Matching of a target maximum zone-centre phonon frequency without LO shift within a set of crystals that contain platinum

Calculations with PET-MAD-S 1.6 in UPET are used to find, among 12 crystals that contain platinum, a crystal whose maximum zone-centre phonon frequency without LO shift equals 383.6 cm⁻¹ to within 20.0 cm⁻¹. Only one candidate is calculated at a time. The candidates are listed below together with their mean nearest-neighbour distance, taken from earlier calculations.

```
candidate	mean nearest-neighbour distance (Å)
PdPtSi2 (Pmc2_1)	2.43
PtIrSi2 (P2_1/m)	2.41
Cs2PtH3F3 (Fmm2)	2.07
Ga3Pt2Sn (R3m)	2.58
LaPt2GePb (Pmm2)	2.73
AlPt2Ir2As (P4mm)	2.39
PdPt4 (C2/m)	2.76
LaYPt4Sn4 (P4mm)	2.78
Rb4TiPtF12 (P-3m1)	2.14
Pt4Si3Ge (Pm)	2.44
PtSnO2 (R-3m)	2.07
KYPt2As2 (Pmm2)	2.67
```

Among crystals that contain platinum, earlier results indicate that the maximum zone-centre phonon frequency without LO shift is mostly lower where the mean nearest-neighbour distance is larger. This trend was used in selecting candidates.

1. A first calculation is performed for PtIrSi2 and yields a maximum zone-centre phonon frequency without LO shift of 429.7 cm⁻¹.
2. With the result above the target, PdPtSi2 is selected next for its larger mean nearest-neighbour distance of 2.43 Å. This yields 388.3 cm⁻¹.

This crystal is thus the one sought, and no further candidates were calculated. In total, two runs were made.